# Biaxial strain in its plane as a control on the electron affinity of ZrTiPtS6 (single layer)

The task: find the biaxial strain in its plane at which ZrTiPtS6 (single layer) has an electron affinity of 5.36 eV, within 0.01 eV. We calculate with PBE+SOC in GPAW. Before these calculations, we relax the crystal structures with r2SCAN. We treat the settings as a discrete list: 0, +0.75, +1.5 and +3 %. A run at any value outside this list is not possible.

Our first setting is 0 %. It gives 5.27 eV. Our first choice is the setting at one end of the range, and the result is too low. Only one side is left to search. We continue with +0.75 %, which gives 5.29 eV. A linear estimate from the last two runs points to about +3.37 %. We run at +3 %, the closest setting we have, and get 5.36 eV. This is within the tolerance, so the search stops here.